**Finding a crystal with a wanted band gap among crystals that contain oxygen**

Here we look for a crystal with a band gap of 5.85 eV, within 0.20 eV, among 15 crystals that contain oxygen. One candidate at a time is calculated with PBEsol+D3(BJ) using Quantum ESPRESSO 7.5.

The table below collects the mean nearest-neighbour distance for all candidates, known from earlier calculations.

\begin{tabular}{lrr}
\hline
candidate & structure & mean nearest-neighbour distance (Å) \\
\hline
SrO & rock salt & 2.538 \\
K3ClO & Pm-3m & 2.711 \\
SiO2 & Ama2 & 1.619 \\
MgO & rock salt & 2.088 \\
LaAlO3 & R-3c & 2.006 \\
ZnO & rock salt & 2.119 \\
Cd4SiGeO8 & P3m1 & 1.871 \\
BPO4 & I-4 & 1.477 \\
HgO & P3\_221 & 2.036 \\
CdO & rock salt & 2.334 \\
CaCuO2 & P4/mmm & 2.036 \\
BaO2 & I4/mmm & 1.862 \\
Mg3ZnO4 & Pm-3m & 2.096 \\
InCuO2 & R-3m & 1.901 \\
Mg4SiGeO8 & P3m1 & 1.800 \\
\hline
\end{tabular}

Among crystals that contain oxygen, those with a larger mean nearest-neighbour distance have mostly shown a smaller band gap in earlier results. That rule guides the choice here.

To start, we calculate BPO4 and obtain 7.42 eV. That is too high, so next is a crystal with a larger mean nearest-neighbour distance: SiO2, at 1.619 Å. It gives 5.82 eV. This is the crystal we were looking for, so the search is finished.